**Adjustment of biaxial strain in the (001) plane to reach a target effective electron mass in WMo3O12 (Pm)**

The question considered here is the biaxial strain in the (001) plane at which WMo3O12 (Pm) attains an effective electron mass of 0.82 mₑ, with a tolerance of 0.01 mₑ. Calculations with rev-vdW-DF2, carried out in VASP 6.6.1, are used to answer it. Calculations are available only at -1.5, -1, -0.5 and 0 %.

Initially, a run is made at 0 %. It returns 0.88 mₑ.

A value that is too high at the very edge of the range leaves only one direction open. Accordingly, -1 % is tried next, with a result of 0.77 mₑ.

A straight line through the last two runs reaches the target at about -0.55 %. The nearest available setting lies at -0.5 %, where the result is 0.83 mₑ.

The result meets the target of 0.82 mₑ within the tolerance, so the search stops after three runs.